### Which of the crystals that contain niobium has the band gap I am after

Question for this entry: which of the 10 crystals that contain niobium reaches a band gap of 1.61 eV (within 0.10 eV)? Each candidate gets its own PBE calculation in CP2K 2026.2. All geometries come from an earlier relaxation with LDA. The table below gives the mean atomic mass of each candidate, which I already had.

```
candidate           mean atomic mass (u)
K2TaNbO6 (P4/mmm)                  44.80
LaYNb2O8 (C2)                      45.13
TaNbCrC3 (I4mm)                    60.31
TaNbWAsP2 (Cm)                     99.09
LiNbO3 (R-3c)                      29.57
TaNbO5 (Pm)                        50.55
TaNbC2 (R-3m)                      74.47
TaNbC2 (P-6m2)                     74.47
Rb2TaNbO6 (P4/mmm)                 54.08
Hf2TiNb3N6 (P3m1)                  63.97
```

Earlier results for crystals that contain niobium show that those with a higher mean atomic mass mostly have a smaller band gap. I use this to choose the next candidate.

For TaNbC2 (R-3m), the first candidate, the result is 0.00 eV.

Below target. Next candidate: TaNbO5, mean atomic mass 50.55 u, which is lower. It gives 2.04 eV.

By a straight line through the last two points, the target lies at a mean atomic mass of about 55.59 u. Of the candidates left, Rb2TaNbO6 is closest with 54.08 u. It gives 1.55 eV.

Close enough to 1.61 eV. This is the one.